Searching crystals that contain scandium for one with a wanted effective hole mass

You wanted to know which of the 13 crystals that contain scandium has an effective hole mass of 0.533 mₑ, within 0.060 mₑ. Since the effective hole mass has to be calculated for one candidate at a time, I ran them one after another with PBEsol in the unnamed code. Each candidate's band gap was already available from earlier calculations, and the table below lists them.

\begin{tabular}{lr}
\hline
candidate & band gap (eV) \\
\hline
Sc4InN5 (I4/m) & 0.924 \\
Sc2TaVO8 (I-4) & 2.424 \\
LuSc2AlO6 (P-6m2) & 3.460 \\
Sc4AlGaN6 (C2/m) & 0.627 \\
Sc4PdPt3Sb4 (P-43m) & 0.472 \\
ScAuC (P6\_3mc) & 0.420 \\
ScBN2 (Pmc2\_1) & 1.240 \\
Y3ScAl4In4N12 (P3m1) & 1.509 \\
Sc2Al2SiO8 (C2/m) & 3.804 \\
YScGaInN4 (R3m) & 0.935 \\
Sc5InO9 (Cm) & 3.332 \\
Sc3Al3Ga5BN12 (P31m) & 2.296 \\
Sc3Al2GaN6 (C2/m) & 0.691 \\
\hline
\end{tabular}

Among crystals that contain scandium, a larger band gap has mostly gone with a larger effective hole mass in earlier results, which helped decide which candidate to try.

I started with YScGaInN4, whose effective hole mass came out at 0.601 mₑ.

To bring the value down, the next candidate needed a smaller band gap, so I took Sc3Al2GaN6 (0.691 eV), which gave 0.271 mₑ.

The last two results, joined by a straight line, point to a band gap of about 0.885 eV. Among the remaining crystals Sc4InN5 is closest, with 0.924 eV, and it gave 0.439 mₑ.

The short answer is that we did not find it. Everything we have computed points to a band gap between 0.924 eV and 0.935 eV, and the rule guiding the search says the same, yet no remaining candidate sits in that interval. Across all three runs, the result that came closest was that of YScGaInN4, with 0.601 mₑ.